**Tuning the volume per atom of ZrO2 (P2_1/c) by biaxial strain in the (001) plane**

For ZrO2 (P2_1/c), the biaxial strain in the (001) plane is sought that gives a volume per atom of 11.470 Å³ to within 0.030 Å³. Each setting is evaluated with PBEsol in Quantum ESPRESSO. Because the runs were restricted to -4.5, -3, -1.5 and 0 %, intermediate settings are not considered here.

At 0 %, the initial calculation yields 11.630 Å³.

Given that stretching a crystal usually gives it more volume, and that the present value is too high, the setting -3 % follows. Its result is 11.294 Å³.

A linear estimate based on the last two results gives about -1.4 %. At -1.5 %, the nearest available setting, the value is 11.462 Å³.

This lies within the tolerance, and the search ends.